The question addressed was at what strain along [001] under uniaxial stress the volume per atom of Si3Ge4Sn (P-4m2) would be 23.570 Å³, with a tolerance of 0.020 Å³. It was answered by a series of PBE calculations in the unnamed plane-wave code. Runs were possible only at the following settings: -1.6, -0.8, 0, +0.8 and +1.6 %.

A first calculation was carried out at 0 % and gave 23.729 Å³. The current value was too high, and because stretching a crystal usually gives it more volume, the search turned to the side this implied. At -0.8 % the result was 23.643 Å³. A straight line through the last two results reached the target at about -1.48 %. The nearest available setting was -1.6 %, which gave 23.561 Å³. This met the target of 23.570 Å³ within the tolerance, and no further runs were made.

The runs described above are listed below in the order in which they were made.

```
strain (%),volume per atom (Å³)
0,23.729
-0.8,23.643
-1.6,23.561
```